### Which of the crystals of space group I4/mmm has the wanted density

The task is to find, among 13 crystals of space group I4/mmm, a crystal with a density of 4.8 g/cm³, within 0.2 g/cm³. We calculate the density for one candidate after another, with PBE in VASP 6.6.1. We already know the mean atomic mass of each crystal, and the table gives these values.

| candidate | mean atomic mass (u) |
|---|---|
| Cs3Ge | 117.8 |
| W3Si | 144.9 |
| Mg7Te | 37.2 |
| HgSi4 | 62.6 |
| Zr2TiB2 | 50.4 |
| YbC2 | 65.7 |
| BeCd3Te4 | 107.1 |
| Al4Co | 33.4 |
| Ga3InP4 | 56.0 |
| Si3B | 23.8 |
| Sn3TeS2 | 91.3 |
| Ga2SnO2 | 58.0 |
| Sn3H | 89.3 |

The choice is guided by what earlier results show for crystals of space group I4/mmm. Within this group, a higher mean atomic mass mostly comes with a higher density.

Our starting candidate is HgSi4. Its density turns out to be 5.6 g/cm³.

The result is above the target. We therefore choose a candidate with a lower mean atomic mass, namely Ga3InP4 at 56.0 u, and obtain 5.1 g/cm³.

That lies above the target, so we look for a lower mean atomic mass. The choice is Mg7Te, whose mean atomic mass is 37.2 u, and the result is 1.4 g/cm³.

The result is below the target. We therefore choose a candidate with a higher mean atomic mass, namely Zr2TiB2 at 50.4 u, and obtain 4.9 g/cm³.

This crystal is the one we were looking for, so the search ends here.